# Search among crystals of space group C2/m that contain nitrogen for a target band gap

Which of 13 crystals of space group C2/m that contain nitrogen has a band gap of 0.666 eV, within 0.050 eV? Candidates were calculated one at a time with PBEsol in FLEUR. Before these calculations, the structures had been relaxed with PBE. The table below lists the known mean atomic mass of each candidate.

```
candidate   mean atomic mass (u)
Y9Sc2InN12                 48.87
ZrHf5N6                    88.98
Sc3AlGa2N6                 32.11
Sc3AlN4                    27.23
ZrHf2CN2                   81.37
ZrTiNb2N4                  47.62
Zr2Hf3N5                   78.80
Y5InN6                     53.62
YSc4N5                     33.88
ScAlN2                     24.99
ScGaN2                     35.67
Sc5InN6                    35.30
TiInN2                     47.68
```

Previous results for crystals of space group C2/m that contain nitrogen indicated that the band gap mostly fell as the mean atomic mass rose, those with a higher mean atomic mass having a smaller band gap. The search followed this. The calculation for Sc3AlN4, taken first, gave 0.259 eV. Too low, so the search moved to a lower mean atomic mass, choosing ScAlN2 at 24.99 u. It gave 0.713 eV. This was the crystal that was sought, and the search stopped after two runs.